The task in this entry is to find, among 8 crystals of space group I-42d, one whose band gap is 4.3 eV within 0.1 eV. Each candidate is calculated separately with EV93 in VASP 6.6.1. The structures used here had been relaxed beforehand with r2SCAN, not with the method of the calculations themselves. For every candidate I already have the mean atomic mass, as the following table shows.

```
candidate,mean atomic mass (u)
GeSe2,76.9
LiGaS2,35.2
LiAlS2,24.5
LiInS2,46.5
MgHgTe2,120.0
Al2GeSe,51.4
LiYS2,40.0
MgSiAs2,50.6
```

I choose candidates with the help of earlier results for crystals of space group I-42d: in these, the mean atomic mass and the band gap mostly move in opposite directions, so a higher mean atomic mass points to a smaller band gap.

I start with Al2GeSe and obtain 1.6 eV. That is too low, so I turn to a crystal with a lower mean atomic mass: LiGaS2, whose mean atomic mass is 35.2 u. It gives 3.7 eV. A straight line through the last two results puts the target at a mean atomic mass of about 30.6 u. Of the candidates left, LiAlS2 comes nearest with 24.5 u, and it gives 4.3 eV. This crystal fits 4.3 eV, and it ends the search after three runs.